The in-plane stress of Si4Sn (R-3m) depends on the biaxial strain in the (10-10) plane. Target: 3.3 GPa, tolerance 0.3 GPa. Each run is a GFN1-xTB calculation in tblite. Results can be obtained only for -2.4, -1.2, +1.2 and +2.4 %.

Start at -2.4 %. Result: -3.5 GPa.

The value so far is too low. Since more stretching needs more tensile stress, the next setting is -1.2 %. It gives -1.8 GPa.

A straight line through the last two runs reaches the target at about +2.4 %. The nearest available setting is +2.4 %. It gives 3.2 GPa.

That meets the target of 3.3 GPa within the tolerance. No further runs are needed.